Here the question is which of 9 crystals that contain sulfur reaches a band gap of 1.80 eV within 0.20 eV, answered by calculating one candidate at a time with DD-RSH-CAM in VASP. Prior to computing the properties, each structure was relaxed with r2SCAN+D3(BJ).

Each candidate's mean atomic mass, known before the search, is shown below.

```
candidate         mean atomic mass (u)
H4CSN2 (Pnma)                      9.5
H5C9SClO (P-1)                    11.6
WTeS (R3m)                       114.5
WS2 (P6_3/mmc)                    82.7
In4Se3S (P1)                      91.0
SnS2 (CdI2 type)                  60.9
PtSn3S8 (P-3m1)                   67.3
CSO (R3m)                         20.0
InS (R-3m)                        73.4
```

Earlier results for crystals that contain sulfur show that those with a higher mean atomic mass mostly have a smaller band gap. This trend guided the choice of candidates.

1. The search opens with H4CSN2, whose band gap comes out at 6.30 eV.
2. Too high. A crystal with a higher mean atomic mass is chosen, InS (73.4 u), and gives 1.85 eV.

This matches 1.80 eV within the tolerance, and the search ends with this crystal.